**Which biaxial strain in the (001) plane brings Zr3HfO8 (Amm2) to the wanted density**

I searched for the biaxial strain in the (001) plane at which the density of Zr3HfO8 (Amm2) is 7.631 g/cm³, give or take 0.030 g/cm³, using PBEsol in VASP 6.6.1. The setup allows runs at -3, -1.5, 0, +1.5 and +3 %, but not at any other setting.

At +1.5 %, the first result was 7.113 g/cm³. With the current value too low, and given that stretching a crystal usually lowers its density, the sensible next step was -1.5 %. It produced 7.457 g/cm³.

The last two runs, joined by a straight line, point to roughly -3.0 %. I used -3 %, the closest available, and it gave 7.625 g/cm³. This lands close enough to the target of 7.631 g/cm³, and the search ended after three runs.